Search for a target band gap among crystals that contain lutetium

Calculations with PBE in VASP 6.6.1, carried out for one candidate at a time, are used to find which of 10 crystals that contain lutetium has a band gap of 1.939 eV within 0.200 eV. Each candidate's mean nearest-neighbour distance has been determined in earlier calculations. The values are as follows.

| candidate | structure | mean nearest-neighbour distance (Å) |
|---|---|---|
| LuAlSi2O7 | C2/m | 1.7109 |
| LuScAl2O6 | R3 | 1.9517 |
| Lu4HfSe4O4 | C2/m | 2.3467 |
| LuRuS2 | R-3m | 2.5332 |
| LuNbN2F2 | P-4m2 | 2.0655 |
| LuZr | P-6m2 | 3.2313 |
| LuPb2 | I4/mmm | 3.3148 |
| LuAlGa2Se6 | R3 | 2.5666 |
| LuAl2BiO6 | R32 | 1.9878 |
| RbLuO2 | R-3m | 2.4477 |

Earlier results for crystals that contain lutetium show that those with a larger mean nearest-neighbour distance mostly have a smaller band gap. This trend guides the choice of candidates. Lu4HfSe4O4 is taken first and gives 0.915 eV. This is too low, so a crystal with a smaller mean nearest-neighbour distance is taken next: LuNbN2F2, whose mean nearest-neighbour distance is 2.0655 Å. It gives 1.840 eV. This crystal is therefore the one sought, and the search ends.